# Pressure required for a given lattice parameter c of LaTi2BiO6 (P4/mmm)

Calculations with PBEsol in VASP determine which pressure brings the lattice parameter c of LaTi2BiO6 (P4/mmm) to 7.82 Å, within 0.01 Å. For this search, runs are limited to 0, 4, 8 and 12 GPa.

Starting point: 0 GPa, with a result of 7.93 Å. With the result too high, the search turns to the side indicated by physics: pressure usually shortens the lattice parameters. Accordingly, 8 GPa is run next and returns 7.82 Å. This meets the target of 7.82 Å: at 8 GPa the value is 7.82 Å. The search took two runs.